Target strain normal to the plane for TiMn2 (P6_3/mmc): search over biaxial strain in the (0001) plane

This search targets a strain normal to the plane of 1.108 %, within 0.200 %, for TiMn2 (P6_3/mmc), varying the biaxial strain in the (0001) plane. All runs use PBEsol in VASP 6.6.1. Runs can be performed at -2, -1, +1 and +2 %, and at no other setting.

The first run, at −2 %, gives 2.038 %. It is known that a crystal that is stretched in a plane usually gets thinner across it. As the value was too high, the search moved to −1 %, and the result was 0.981 %. This meets the target within the tolerance. In total, two runs were needed.